**Finding the thickness of a film with (110) faces that gives NaC (I4_1/acd) a chosen minimum direct gap**

We look for the thickness of a film with (110) faces at which the minimum direct gap of NaC (I4_1/acd) reaches 3.10 eV within 0.04 eV, and answer this with PBEsol calculations in GPAW. Only the settings 4.7, 7.1, 9.5 and 11.8 Å are open to calculation.

A first calculation at 4.7 Å gives 3.84 eV. A first result above the target at the outermost setting leaves only one direction open. The search therefore turns to 9.5 Å and finds 3.27 eV. Continuing in the same direction, we calculate at 11.8 Å and get 3.11 eV. With this value inside the tolerance, no further run is needed.

The following table gathers all runs from this section in the order of their execution.

```
thickness (Å)  minimum direct gap (eV)
4.7                               3.84
9.5                               3.27
11.8                              3.11
```